It was to be determined which of 12 crystals that contain niobium has a maximum zone-centre phonon frequency without LO shift of 374 cm⁻¹ within 10 cm⁻¹. Candidates were calculated one after the other using UPET 0.3.1 at the PET-OMAD-S level. The candidates are listed below together with their mean nearest-neighbour distance, taken from earlier calculations.

| candidate | structure | mean nearest-neighbour distance (Å) |
|---|---|---|
| TaNbV2O10 | Pm | 1.7817 |
| ZrNb2MoN4 | P-3m1 | 2.2073 |
| TaNb2P3 | P-3m1 | 2.4940 |
| NbAl7Rh3W | P312 | 2.6652 |
| KNbO2 | P6_3/mmc | 2.2568 |
| TaNb2Ru3 | P4/mmm | 2.6995 |
| ZrTa3Nb4N8 | P3m1 | 2.1882 |
| Nb5Pt3Si8 | Pm | 2.4806 |
| HfNb2CN2 | P3m1 | 2.2053 |
| Zr2HfNbN4 | P-6m2 | 2.2289 |
| TaNbC2 | P4/nmm | 2.2023 |
| HfNbN2 | P-6m2 | 2.2109 |

The selection is guided by earlier results for crystals that contain niobium, in which a larger mean nearest-neighbour distance mostly went with a lower maximum zone-centre phonon frequency without LO shift.

ZrTa3Nb4N8 was calculated first, yielding a maximum zone-centre phonon frequency without LO shift of 659 cm⁻¹. Since the last result was too high, a candidate with a larger mean nearest-neighbour distance was taken. For TaNb2P3 (2.4940 Å), 377 cm⁻¹ was obtained. This crystal is therefore the one that was sought, and the search is ended.